This workflow looks for the strain along [001] under uniaxial stress that brings the uniaxial stress of NbCoCu (Imma) to -2.140 GPa, with a tolerance of 0.400 GPa. The calculations use PBEsol in VASP. No run can be made at settings other than -2.4, -1.2, +1.2 and +2.4 %.

The starting point is +2.4 %, and the result there is 4.486 GPa. The current result is too high. Since more stretching needs more tensile stress, the next setting is chosen on the side that corrects this, which is +1.2 %. It gives 2.233 GPa. A straight line through the last two runs reaches the target at about -1.1 %. The nearest available setting is -1.2 %, which gives -2.213 GPa. The search is complete after three runs, because this value is within the tolerance.